**Screening films that contain sulfur for a prescribed electron affinity**

Which of 14 films that contain sulfur has an electron affinity of 2.1 eV, within 0.1 eV? Candidates are calculated one at a time with SCAN in VASP 6.6.1. Structure relaxation had been done separately with PBEsol.

The band gap of each candidate is known from earlier calculations. The values are listed below.

| candidate | crystal structure | film | band gap (eV) |
|---|---|---|---|
| SrS(110) | – | 8 Å, Sr at the surface | 2.755 |
| BaS2(010) | C2/c | 4.7 Å | 2.380 |
| Cd5Se2S3(11-20) | R3m | 6.3 Å | 2.008 |
| BaSrS2(110) | – | 8 Å, Ba at the surface | 2.572 |
| Bi2SO2(100) | I4/mmm | 3.8 Å | 1.831 |
| NaBS2(110) | P2_1/c | 8.5 Å | 2.389 |
| Ga2Cu2Te3S(110) | – | 8 Å, S at the surface | 1.103 |
| SnS(010) | Pnma | 8.1 Å | 1.307 |
| Zr3S2O4(100) | – | 8 Å, S at the surface | 1.683 |
| SrCaS2(110) | – | 8 Å, Ca at the surface | 2.702 |
| Sn2TeS(11-20) | R-3m | 8.5 Å | 0.786 |
| Ge3TeSeS(010) | Cm | 7.9 Å | 0.869 |
| Ti3SO5(001) | – | 14 Å, S at the surface | 2.310 |
| Zn5Te2S3(110) | – | 10 Å, Te at the surface | 1.510 |

We rely on a trend found in earlier results for films that contain sulfur. A larger band gap there mostly comes with a smaller electron affinity. This trend informs which candidate to try.

The first candidate is Cd5Se2S3(11-20), with an electron affinity of 4.0 eV. Since the value is too high, SrCaS2(110) is taken next for its larger band gap of 2.702 eV. The result is 2.1 eV. This value is within the tolerance. The search ends with this crystal, after two runs.